Which of 12 films that contain germanium has an ionisation energy of 7.2 eV, within 0.1 eV? We calculated the ionisation energy for one candidate at a time with PBE+D3(BJ) in CP2K 2026.2. Before the calculations, the structures were relaxed using PBEsol.

Earlier calculations give the band gap of each candidate:

| candidate | crystal structure | film | band gap (eV) |
|---|---|---|---|
| SiGeO4(001) | P2_1 | 21.1 Å | 2.9 |
| Ge5Sn(010) | Imm2 | 6.2 Å, H-capped | 0.6 |
| Si2GeC(100) | Pmn2_1 | 6.6 Å | 0.5 |
| MgGeN2(11-20) | P3m1 | 8.0 Å | 0.8 |
| GeSnO4(010) | Cmmm | 6.6 Å | 1.3 |
| Si2Ge4Sn3C(100) | Imm2 | 4.0 Å | 0.4 |
| Ge2SnO6(001) | C2/c | 10.6 Å | 1.1 |
| GeSn(0001) | R-3m | 7.1 Å, H-capped | 0.2 |
| Si2GeN4(010) | P2_1/m | 4.4 Å | 0.7 |
| Ge2Sn(100) | C2/m | 12.6 Å, H-capped | 0.3 |
| SiGe3Sn2(010) | Cm | 8.4 Å, H-capped | 1.1 |
| Ge3Sn(10-10) | P-3m1 | 10.8 Å, H-capped | 0.3 |

For films that contain germanium, earlier results show that a larger band gap mostly goes with a higher ionisation energy. The choice of candidate follows this. We began with MgGeN2(11-20), which gives 5.0 eV. That is too low, so next is a crystal with a larger band gap: Ge2SnO6(001), at 1.1 eV. It gives 7.3 eV. This meets the target of 7.2 eV, so it is the crystal in question.